To find out at which thickness of a film with (001) faces the minimum direct gap of InI (Cmcm) equals 2.005 eV to within 0.008 eV, a series of LDA calculations was run in PySCF. The crystal structures used here had already been relaxed with r2SCAN before these calculations were carried out. Only the settings 4.7, 7, 9.3 and 11.7 Å were available for the runs.

Starting at 9.3 Å, the calculation returns 1.790 eV.

This value is lower than the target, and to find out which way to go a second run was made at 4.7 Å, which gives 2.019 eV.

Since the results at 4.7 Å and 9.3 Å lie on either side of the target, the next step is 7 Å, which lies between them and gives 2.000 eV.

This is close enough to the target of 2.005 eV, so the search ended after three runs.

The table below lists all of the runs described above, in the order in which they were carried out.

```
thickness (Å),minimum direct gap (eV)
9.3,1.790
4.7,2.019
7,2.000
```